Calculations with PET-OMat-S in UPET are made, one candidate after another, to find which of 12 crystals that contain gallium reaches a Young's modulus of 121 GPa within 7 GPa. The table below gives, for each candidate, the volume per atom obtained in earlier calculations.

```
candidate,volume per atom (Å³)
GaInSbN (Pm),23.2
Sc3Ga2N5 (Immm),10.9
ScGaN2 (Pmn2_1),13.1
MnGa2Ru (P4/mmm),14.0
Ga2InN3 (Imm2),13.1
Al5GaAsP5 (Pmm2),21.3
Ga2FeSe4 (I-42m),24.9
GaInAg2Te4 (Aem2),33.6
AlGaIn2P4 (Pmm2),23.5
GaIn5Sb6 (Pm),35.4
Ga4CuIr (I422),15.9
GaIn2As2P (Imm2),26.5
```

Within crystals that contain gallium, earlier calculations show that a lower Young's modulus mostly accompanies a larger volume per atom. Candidates are chosen with this in mind.

For GaInSbN, the first candidate, the calculation yields 36 GPa. Since the value is too low, ScGaN2 is calculated next, its volume per atom (13.1 Å³) being smaller. The result is 156 GPa. According to a linear estimate, a volume per atom of approximately 16.0 Å³ should meet the target. The nearest of the remaining crystals is Ga4CuIr, whose volume per atom is 15.9 Å³, and the calculation gives 71 GPa. A straight line through the preceding two results points to a volume per atom of about 14.3 Å³. The candidate nearest this value is MnGa2Ru (14.0 Å³), for which 124 GPa is obtained. Its value lies within the tolerance, and this crystal is accordingly the one that was sought. The search required four runs.